Calculations with PBEsol in VASP are used to find out at which biaxial strain in the (001) plane the volume per atom of Y2Sc5GaN8 (P4/mmm) equals 12.029 Å³, within 0.030 Å³. Only the following settings are available for runs: -2, -1, 0, +1 and +2 %.

The run at -2 % comes first and gives 11.533 Å³. Because stretching a crystal usually gives it more volume, a result that is too low points toward -1 %. Running at -1 %, we obtain 11.696 Å³. A straight line through the last two runs reaches the target at about +1.0 %. The nearest available setting is +1 %, which gives 12.030 Å³. Since this is within the tolerance, the search is finished after three runs.